A wanted maximum zone-centre phonon frequency without LO shift among crystals that contain cadmium

The search covers 13 crystals that contain cadmium. Goal: a maximum zone-centre phonon frequency without LO shift of 533.9 cm⁻¹, within 20.0 cm⁻¹. Each candidate is run separately with MACE-MPA-0 in MACE. Known from earlier calculations, the bulk modulus values of the candidates are as follows.

```
candidate     structure  bulk modulus (GPa)
CaZnCdS3           P3m1                45.0
CdCoNiGe           P4mm               131.0
Mg3Cd2Se2S3         R3m                48.5
In4CdAs4Se          R3m                49.9
In2Cd2O5       P6_3/mmc               116.5
Cd3Hg3SeS5         P3m1                47.8
MgSc2Al2CdO8         Pm               157.0
TlCdSbS             R3m                39.3
CdRh2Pb3           Fmm2                77.0
CdCu2SiSeS3          Cm                65.0
Cd2SiSnO6         Fm-3m               187.9
ZnCdCu2O4        P4/mmm               154.1
MgSc2In2CdO8         Pm               117.4
```

Earlier results for crystals that contain cadmium show that a higher bulk modulus mostly goes with a higher maximum zone-centre phonon frequency without LO shift. This guides the choice. First up: Mg3Cd2Se2S3. Result: 356.2 cm⁻¹. To bring the value up, the next candidate has a higher bulk modulus: CdRh2Pb3 (77.0 GPa). It returns 136.8 cm⁻¹. Bulk modulus pointed one way, but the result for CdRh2Pb3 went the other. The rule of thumb has limits. To bring the value up, the next candidate has a higher bulk modulus: MgSc2Al2CdO8 (157.0 GPa). It returns 672.3 cm⁻¹. The last two points suggest, on a straight line, a bulk modulus of about 136.3 GPa. With 131.0 GPa, CdCoNiGe is the closest remaining choice, giving 208.4 cm⁻¹. Linear estimate from the last two results: a bulk modulus near 149.2 GPa. Of the remaining candidates, ZnCdCu2O4, at 154.1 GPa, comes nearest. Result: 520.3 cm⁻¹. Done in five runs: this crystal is the one that was looked for.